At which biaxial strain in the (001) plane does the density of AlInP2 (P-4m2) come to 3.63 g/cm³, within 0.01 g/cm³? r2SCAN calculations in the unnamed code were used to find out. Only the settings -0.8, 0, +0.8 and +1.6 % were available for runs.

Run one was done at -0.8 % and gave 3.71 g/cm³. Because stretching a crystal usually lowers its density, and because the value so far was too high, the search continued with 0 %. This run gave 3.68 g/cm³. A straight line through the last two runs reached the target at about +1.33 %. The nearest available setting was +1.6 %, which gave 3.63 g/cm³. The tolerance was met, and the search ended here.

All runs from the steps above were collected in the table below, earliest first.

| strain (%) | density (g/cm³) |
|---|---|
| -0.8 | 3.71 |
| 0 | 3.68 |
| 1.6 | 3.63 |